At which biaxial strain in the (10-10) plane does the density of ZrCdO3 (R3c) come to 6.37 g/cm³, within 0.01 g/cm³? Calculations with AM05 in SIESTA answer this. The data set covers -0.5, 0, +0.5 and +1 % and no intermediate settings.

Starting at 0 % gives a value of 6.44 g/cm³.

It is known that stretching a crystal usually lowers its density. With the current value too high, the next setting is +1 %, and it gives 6.37 g/cm³.

That result is close enough to 6.37 g/cm³, and the search stops after two runs.